The task is to find the pressure that gives SiO2 (P4_12_12) a lattice parameter c of 6.75 Å within 0.04 Å. Each run is a PBEsol calculation in the unnamed plane-wave code. Runs are restricted to the following settings: 0, 1.5, 3 and 6 GPa.

At 0 GPa, the first calculation gives 7.02 Å.
So far the value is too high. The next setting follows from the fact that pressure usually shortens the lattice parameters, which points to 1.5 GPa. Its result is 6.73 Å.
That meets the target within the tolerance, and the search ends there.
Between the calculated points, 6.75 Å would be hit at about 1.40 GPa.